The pressure of Ga2O3 (corundum) as a function of uniaxial strain along z: search for the target value

At which uniaxial strain along z does the pressure of Ga2O3 (corundum) come to 1.29 GPa, within 0.20 GPa? This is answered by PBE calculations carried out in the unnamed code. Calculations can be carried out only at -3, -2.25, -1.5 and −0.75 %.

The calculation at −3 % yields 5.95 GPa. It is known that stretching a crystal lowers the pressure in it. With the current value too high, −1.5 % was therefore chosen next, and 2.87 GPa was obtained.

Linear estimation from the last two runs gives about −0.73 %. The run is made at −0.75 %, the closest available, with the result 1.41 GPa. Since the target is reached within the tolerance, the search is complete.

Listed below are all of the runs mentioned, in the order in which they were performed.

```
strain (%)  pressure (GPa)
−3                    5.95
−1.5                  2.87
−0.75                 1.41
```